**Searching crystals that contain calcium for a wanted maximum zone-centre phonon frequency without LO shift**

This section looks for a crystal among 9 crystals that contain calcium whose maximum zone-centre phonon frequency without LO shift is 163.8 cm⁻¹, give or take 20.0 cm⁻¹. Candidates are calculated one by one with SevenNet-0 in SevenNet 0.13.0. From earlier calculations, we have the following values of bulk modulus for the candidates.

```
candidate	structure	bulk modulus (GPa)
SrCaGe2O6	P4/mmm	167
CaSc2CO2	I4/mmm	116
Ba2SrCaCu4Bi4	C2/m	38
Ca2MgSbN	P4/mmm	69
BaCaNb2O6	P4/mmm	171
CaTiO2F2	R3m	126
Ca2VCoO6	P4/mmm	139
CaZrAl2O6	P4/mmm	200
SrCa6Sn	P4/mmm	20
```

Among crystals that contain calcium, earlier results indicate that the bulk modulus and the maximum zone-centre phonon frequency without LO shift tend to rise together. This is used to guide the choice.

Starting with CaTiO2F2, the calculation gives 718.6 cm⁻¹. The last result is too high, which points to a crystal with a lower bulk modulus. For SrCa6Sn, with 20 GPa, we get 161.7 cm⁻¹. That makes it the crystal the search was after, and it ends after two runs.